Which of 12 crystals with the half-Heusler structure that contain oxygen has a density of 4.79 g/cm³, within 0.20 g/cm³? The density is calculated with MACE-MPA-0 in MACE, one candidate at a time.

Each candidate's mean atomic mass is given below. It does not need to be calculated:

| candidate | mean atomic mass (u) |
|---|---|
| ZrSeO | 62 |
| ZrSO | 46 |
| ZrHO | 36 |
| KNaO | 26 |
| KCuO | 40 |
| KAgO | 54 |
| CeTeO | 95 |
| ZrTeO | 78 |
| KLiO | 21 |
| CeSO | 63 |
| HfSeO | 91 |
| CeSeO | 78 |

For crystals with the half-Heusler structure that contain oxygen, the mean atomic mass and the density mostly rise together in earlier results, with a higher mean atomic mass going with a higher density. The choice below follows this. As a first candidate, KLiO gives 2.00 g/cm³. Too low. A higher mean atomic mass is needed, so CeSO (63 u) is next, giving 5.54 g/cm³. Taking a straight line through the last two points, the target falls at a mean atomic mass of about 54 u. Nearest among the rest is KAgO at 54 u, giving 4.65 g/cm³. This crystal matches the target of 4.79 g/cm³ within the tolerance, so it is the one we were looking for.